Finding the share of Sb replaced by As that gives GaIn4Sb5 (Imm2) a target formation energy

Our aim is a formation energy of -0.1431 eV/atom for GaIn4Sb5 (Imm2), within 0.0060 eV/atom. The setting to vary is the share of Sb replaced by As, and each run is an LDA calculation in CP2K. Runs can be done at 0, 40, 60, 80 and 100 %, but not at any setting in between or beyond.

A first calculation at 60 % yields -0.1680 eV/atom. The value is below the target, but one run alone cannot tell us which way to move. A second run at 100 % gives -0.2216 eV/atom. Drawing a straight line through the last two points puts the target near 41 %, so we run at 40 %, the closest setting available, and get -0.1445 eV/atom. This result is close enough, so no further runs are needed.